### Search over number of layers for a target ionisation energy in SnO (P4/nmm)

At which number of layers does the ionisation energy of SnO (P4/nmm) come to 4.297 eV, within 0.030 eV? This is determined by calculations with PBE+D3(BJ) in GPAW. Calculations are restricted to the settings 1, 2, 3 and 4 layers.

Starting at 1 layer, the result is 5.414 eV.
Setting 2 layers was chosen next. The first run, at the end of the available range, had given a value above the target, which leaves only settings on one side. The run with 2 layers gives 4.531 eV.
The change was in the right direction but too small, so 3 layers is run next and gives 4.292 eV.
This is within tolerance of the target, and the search ends.